Calculations with r2SCAN in VASP 6.6.1 are used to identify, among 13 crystals of space group R3m, a crystal with a density of states near the Fermi level of 0.17 states/eV per atom, within 0.01 states/eV per atom. Candidates are taken one at a time. These calculations used structures relaxed in advance with rev-vdW-DF2. Known values of the mean atomic mass for all candidates are given in the table.

```
candidate    mean atomic mass (u)
Zr2Si3GeC4                  38.74
Si3Ge2Sn2C3                 50.30
GePbSbAs                   119.13
Hf2Si3Sn2C3                 71.47
CdSnPbTe4                  135.53
ScInGeTe4                  106.12
Sc2GeTe2S2                  68.84
Si4Ge3SnC2                  47.30
Si3PbC6                     36.35
TiPbTe3                    127.57
TaSi4Ge2C3                  47.46
Ta2Si3Sn2C3                 71.96
Si4Ge2SnC3                  41.23
```

The choice was guided by a trend found in earlier results for crystals of space group R3m: where the mean atomic mass is higher, the density of states near the Fermi level is mostly higher as well.

The search begins with Sc2GeTe2S2, which gives 0.68 states/eV per atom. Since the result is too high, Si3PbC6 is chosen next for its lower mean atomic mass of 36.35 u. Its calculated value is 0.17 states/eV per atom. As the result lies within the tolerance, the search ended with this crystal.